The question is at which pressure the volume per atom of Ba2TiSnO6 (P4/mmm) reaches 12.880 Å³, within 0.020 Å³. I answered it with PET-MAD-S 1.6+D3(BJ) calculations in UPET. The settings available to me are 0, 2, 4 and 6 GPa, and nothing in between.

Starting at 0 GPa, I got 13.329 Å³. The current value is too high. The relevant fact here is that pressure lowers the volume per atom. Following it, the next setting is 4 GPa. That run gives 13.027 Å³.

From the last two runs, a linear estimate gives about 5.9 GPa. The closest available choice is 6 GPa. The result there is 12.889 Å³. This one is within the tolerance. The search is finished.